Locating the biaxial strain in its plane at which TaS2 (single layer) attains a given mean nearest-neighbour distance

A series of PBE calculations in VASP was undertaken to establish the biaxial strain in its plane at which the mean nearest-neighbour distance of TaS2 (single layer) lies within 0.0009 Å of 2.4931 Å. It should be noted that results can be obtained only at -1, 0, +1 and +2 %.

The initial run was made at 0 % and produced 2.4806 Å. It is established that stretching a crystal usually moves its atoms apart. Given that the value so far is too low, the next setting to examine is +2 %, and its result is 2.4932 Å. The tolerance is met, and the search is accordingly closed. If the runs are interpolated, 2.4931 Å exactly is expected at approximately +1.98 %.